## Which biaxial strain in the (010) plane gives the target mean nearest-neighbour distance in Nb4AsP3 (C2)

For Nb4AsP3 (C2), the mean nearest-neighbour distance is to be brought to 2.538 Å within 0.001 Å by choosing the biaxial strain in the (010) plane. Runs use PBEsol in VASP 6.6.1. The choice is restricted to 0, +0.75, +1.5 and +2.25 %.

The first run, at 0 %, gives 2.525 Å. +0.75 % is tried next because the value so far is too low and stretching a crystal usually moves its atoms apart. The result is 2.531 Å. On a linear estimate the target lies at about +1.62 %. The nearest setting that can be used is +1.5 %. It gives 2.538 Å. That is within the tolerance, so the search ends here.